This section shows how the share of Mg replaced by Zn needed for a maximum zone-centre vibration frequency of 533 cm⁻¹ in MgO (rock salt) can be found by calculation. We accept a deviation of 4 cm⁻¹ and use PBEsol in Quantum ESPRESSO 7.5. Only the settings 0, 25, 50, 75 and 100 % are available for the calculations.

Our starting point is 25 %, which gives 513 cm⁻¹.

The result falls short of the target. With only one point, the right direction is unknown, so a second calculation follows at 0 %. It gives 536 cm⁻¹. This is within the tolerance of the target, so the search ends here after two runs.